The aim is to find the share of Sn replaced by Ge at which the mean nearest-neighbour distance of SnF2 (P4_12_12) reaches 1.8848 Å, within 0.0100 Å. This is determined from PBE calculations in the unnamed plane-wave code. No runs can be made at settings other than 0, 25, 50, 75 and 100 %.

The search begins at 75 %, which gives 1.9406 Å. The value is too high. A single run gives no direction, so a second run follows at 25 %, giving 2.0610 Å. The last two runs define a straight line that meets the target at about 98 %. Running at the nearest available setting, 100 %, gives 1.8860 Å. This run is within the tolerance. No further settings are tried.